At which pressure does the volume per atom of InAs (wurtzite) reach 28.555 Å³, within 0.080 Å³? To answer this, calculations with PBE in VASP 6.6.1 are run at several settings. The settings available for the runs are limited to 0, 1, 2 and 3 GPa.

We begin at 3 GPa, where the calculation yields 28.066 Å³.

The result up to this point is too low. It is known that pressure lowers the volume per atom, so the setting has to be shifted accordingly, and with 2 GPa the calculation gives 28.539 Å³.

This meets the target of 28.555 Å³ within the tolerance, and so the search is finished.